**A target band gap among crystals that contain antimony**

Task: among 11 crystals that contain antimony, find one whose band gap is 0.96 eV, within 0.08 eV. The band gap comes from PBE calculations in ABINIT 10.8.3, done one at a time. The crystal structures were relaxed beforehand with PBEsol.

The known mean atomic masses of the candidates are listed below.

```
candidate             mean atomic mass (u)
Al5SbP4 (I-4)                           38
TaSbO5 (I4mm)                           55
YMn2Sb2 (P-3m1)                         88
Ga3SbAsP (Cm)                           73
YNiSb (half-Heusler)                    90
AlIn3SbAs3 (P3m1)                       90
AlGa7SbAs5P2 (Pm)                       67
AuSbTe2 (R3m)                          143
Sr6Li2SbAsO12 (R-3)                     42
Al4SbAsP2 (Cm)                          46
GeSn2Sb (Cm)                           108
```

In crystals that contain antimony, as earlier results show, the band gap mostly falls as the mean atomic mass rises: a higher mean atomic mass goes with a smaller band gap. This guides the search.

First comes GeSn2Sb, with a band gap of 0.00 eV.

Since the value is too low, AlGa7SbAs5P2 is chosen next for its lower mean atomic mass, 67 u. It gives 0.28 eV.

The value lies below the target, so the next candidate needs a lower mean atomic mass. Sr6Li2SbAsO12, with 42 u, gives 3.21 eV.

A straight line through the last two results reaches the target at a mean atomic mass near 61 u. Next is TaSbO5, closest at 55 u, which gives 2.04 eV.

Given the rule of the search and the results of four runs, the wanted mean atomic mass should be between 55 u and 67 u. No candidate that has not yet been tried has a value in that span, so the search ends without a match. The best result was 0.28 eV, for AlGa7SbAs5P2.